Finding the shear strain between [11-20] and [0001] that gives InP (wurtzite) a chosen minimum direct gap

The aim is to find the shear strain between [11-20] and [0001] at which InP (wurtzite) has a minimum direct gap of 1.202 eV, within 0.005 eV. The runs use HLE16 in VASP 6.6.1. The crystal structures had been relaxed with HSE06 before these calculations. Calculations are available only at 0, +1.5, +3 and +4.5 %.

At +1.5 %, the first result is 1.239 eV.
This lies above the target. To find the direction, a run at +3 % follows. It yields 1.203 eV.
This is close enough to the target. The search took two runs in all.